Selecting from tin-doped crystals by maximum gap near the Fermi level

Among 12 tin-doped crystals, the aim is a maximum gap near the Fermi level of 1.3 eV within 0.1 eV. Candidates are calculated one after another with PBE in GPAW 26.7.0.

Known values of distance to the site's neighbours, from earlier calculations, are collected in the table below for all candidates.

| candidate | crystal structure | defect | mean distance to neighbours (Å) |
|---|---|---|---|
| K2NaInP2 | C2/c | Sn-doped, cell of 24 atoms | 2.7040 |
| Al2InN3 | Cmc2_1 | Sn-doped, cell of 24 atoms | 2.1437 |
| AlInAsP | Pm | Sn-doped, cell of 24 atoms | 2.7172 |
| Si3Ge9N16 | P1 | Sn-doped, cell of 28 atoms | 2.0127 |
| Si3Ge4 | R3m | Sn-doped, cell of 42 atoms | 2.5870 |
| Ga3AsP2 | P3m1 | Sn-doped, cell of 24 atoms | 2.5702 |
| YScInN3 | Imm2 | Sn-doped, cell of 30 atoms | 2.3137 |
| BaAlSiH | P3m1 | Sn-doped, +0.5% biaxial strain in the (0001) plane, cell of 36 atoms | 1.9324 |
| Al3SbAs2 | P3m1 | Sn-doped, cell of 24 atoms | 2.6383 |
| InHF2 | P4/mmm | Sn-doped, cell of 32 atoms | 1.7903 |
| Ga3AlAs4 | P3m1 | Sn-doped, cell of 32 atoms | 2.6660 |
| Al4Ga3As7 | R3m | Sn-doped, cell of 42 atoms | 2.6698 |

For tin-doped crystals, earlier results point to a trend: a larger distance to the site's neighbours mostly comes with a smaller maximum gap near the Fermi level. The choice of candidates follows it.

A first calculation, for Sn-doped Si3Ge9N16, yields a maximum gap near the Fermi level of 2.3 eV.

This is too high, so a crystal with a larger distance to the site's neighbours comes next: Sn-doped Si3Ge4, whose distance to the site's neighbours is 2.5870 Å. It gives 0.4 eV.

Next is Sn-doped YScInN3, with a distance to the site's neighbours of 2.3137 Å, closest among the remaining candidates to the estimate of 2.3150 Å from a straight line through the last two results. It gives 1.2 eV.

With this crystal found, the search is complete after three runs.